To identify the pressure giving a lattice parameter a of 6.23 Å (tolerance 0.01 Å) for HgO (C2/c), we performed r2SCAN+D3(BJ) calculations in the unnamed code at several settings. Runs are available at 0, 1.5, 3, 4.5 and 6 GPa and at no other settings.

We began at 0 GPa, which yields 6.38 Å.

Given that pressure usually shortens the lattice parameters, and that the value found so far is too high, the search continues at 3 GPa. The result there is 6.23 Å. This lies within the tolerance, and the search ends here.